**Screening crystals that contain niobium for a given elastic constant C12**

Using CP2K with rev-vdW-DF2, the elastic constant C12 is calculated for candidates from 11 crystals that contain niobium, one at a time, until one reaches 86.7 GPa within 6.0 GPa.

The volume per atom of each candidate is known from earlier calculations and is listed below.

| candidate | volume per atom (Å³) |
|---|---|
| NbMoSe3S (P3m1) | 20.8 |
| HfNbCN (P4/mmm) | 11.5 |
| NbAs (I4_1md) | 17.9 |
| ZrNbCN (P4/mmm) | 11.8 |
| TiNbCN (P4/mmm) | 10.5 |
| NbP (I4_1md) | 16.0 |
| ScNbBr2N2 (P-6m2) | 18.2 |
| TaNbN (P4/nmm) | 13.0 |
| TaNbW2 (F-43m) | 16.7 |
| Ta3Nb (Fm-3m) | 18.0 |
| TiNbN2 (P4/mmm) | 10.2 |

For crystals that contain niobium, previous results indicate that the elastic constant C12 is mostly lower where the volume per atom is larger, and the search makes use of this.

1. The search starts with TiNbCN, which gives 209.1 GPa.
2. The result lies above the target. The next choice, NbAs, has a larger volume per atom of 17.9 Å³ and gives 137.4 GPa.
3. This is too high, so a crystal with a larger volume per atom comes next: NbMoSe3S, whose volume per atom is 20.8 Å³. It gives 47.5 GPa.
4. The result lies below the target. The next choice, ScNbBr2N2, has a smaller volume per atom of 18.2 Å³ and gives 87.0 GPa.

That matches the target of 86.7 GPa to within tolerance, so this crystal is the one sought, found after four runs.